Among 13 aluminium vacancies, one with a defect formation energy of 6.96 eV, within 0.30 eV, was to be found. Candidates were calculated one at a time with PBE in VASP.

The outward shift of the neighbours of each candidate is known from earlier calculations and is listed below.

| candidate | crystal structure | defect | mean outward shift of neighbours (Å) |
|---|---|---|---|
| YAlIn2N4 | P3m1 | Al vacancy, +1.5% biaxial strain in the (0001) plane, cell of 31 atoms | 0.2 |
| Al6Sb2As3P | Cm | Al vacancy (site 2 of 6), cell of 35 atoms | -0.2 |
| Al2InP3 | Pmm2 | Al vacancy (site 3 of 3), cell of 23 atoms | -0.3 |
| ScAl2InN4 | P3m1 | Al vacancy (site 2 of 2), cell of 31 atoms | 0.3 |
| AlN | wurtzite | Al vacancy, −1.5% biaxial strain in the (0001) plane, cell of 35 atoms | 0.2 |
| TiTa2NbAl12 | Pmmm | Al vacancy (site 1 of 6), cell of 31 atoms | 0.0 |
| ZnAl6 | R-3m | Al vacancy (site 1 of 3), cell of 27 atoms | 0.0 |
| AlGa2N3 | P3m1 | Al vacancy, cell of 23 atoms | 0.3 |
| Al5CuS8 | F-43m | Al vacancy (6-fold site), cell of 27 atoms | 0.0 |
| MgAl2 | Cmcm | Al vacancy (next to 8 Al and 4 Mg), cell of 35 atoms | 0.0 |
| BaSrAl7Ge | P4mm | Al vacancy (site 4 of 5), cell of 29 atoms | -0.2 |
| TiTaAl3Ag | Amm2 | Al vacancy (site 2 of 3), cell of 35 atoms | 0.0 |
| Al3Ga3As5N | Pmm2 | Al vacancy (site 3 of 3), cell of 23 atoms | -0.1 |

The candidates were chosen with the help of earlier results for aluminium vacancies, in which a larger outward shift of the neighbours mostly goes together with a higher defect formation energy.

For the Al vacancy in Al2InP3, the first candidate, the defect formation energy came out as 4.75 eV. Too low a result was obtained, and the next candidate, the Al vacancy in Al3Ga3As5N, was picked for its larger outward shift of the neighbours of -0.1 Å. Its result is 3.47 eV. Against the rule of thumb, the Al vacancy in Al3Ga3As5N took the result further from the target. Evidently the outward shift of the neighbours is not the only thing that matters, and the search went on. To bring the result up, the Al vacancy in YAlIn2N4 was taken next, as its outward shift of the neighbours of 0.2 Å is larger. It gave 6.88 eV. This crystal is therefore the one that was looked for, and the search was ended there.